## Which of the crystals that contain indium has the wanted band gap

Goal: a band gap of 2.067 eV, with a tolerance of 0.080 eV. Candidates: 9 crystals that contain indium. Method: SCAN in VASP 6.6.1, one crystal per run. These calculations used structures already relaxed with PBEsol. Known in advance, the mean atomic mass of each candidate is listed below:

| candidate | structure | mean atomic mass (u) |
|---|---|---|
| InAuO | Cmme | 109.3 |
| InTlAs2 | P4/mmm | 117.3 |
| Al3In2P4N | Cm | 44.8 |
| YIn2N3 | Immm | 60.1 |
| Y2InN3 | C2/m | 55.8 |
| GaIn3AsP3 | Pmm2 | 72.8 |
| InCdPtPb | F-43m | 157.4 |
| In2SiGeO7 | Cm | 40.2 |
| LaIn3 | Cu3Au type | 120.8 |

The choice rests on earlier results for crystals that contain indium. There, the band gap is mostly smaller where the mean atomic mass is higher. A first run on InCdPtPb returns a band gap of 0.000 eV. The last result is below the target, so the search moves to a lower mean atomic mass. GaIn3AsP3, with 72.8 u, gives 0.762 eV. Too low. A crystal with a lower mean atomic mass comes next: In2SiGeO7, at 40.2 u. It gives 3.070 eV. The last two points suggest, on a straight line, a mean atomic mass of about 54.4 u. With 55.8 u, Y2InN3 is the closest remaining choice, giving 2.021 eV. With this result, the crystal sought is identified.